## Exercise: adjusting the biaxial strain in the (100) plane to set the Fermi velocity of ZrAg (P4/nmm)

The task is to find the biaxial strain in the (100) plane at which ZrAg (P4/nmm) has a Fermi velocity of 4.870 ×10⁵ m/s, within 0.004 ×10⁵ m/s. The calculations are carried out with PBEsol in the unnamed code. The runs are restricted to -1.5, -1, -0.5 and 0 %, and no other settings can be used.

At 0 %, the first calculation gives 4.956 ×10⁵ m/s. At the extreme setting the value is too high. With no setting further out to try, the search has to continue on the opposite side, and -0.5 % is the next candidate. Its result is 4.933 ×10⁵ m/s. A linear estimate from the last two runs puts the target at about -1.87 %. The nearest setting we can use is -1.5 %, giving 4.872 ×10⁵ m/s. This result is close enough to the target, so no further runs are needed.

For reference, all of the runs are collected in the following table in the order they were made.

```
strain (%),mean Fermi velocity (×10⁵ m/s)
0,4.956
-0.5,4.933
-1.5,4.872
```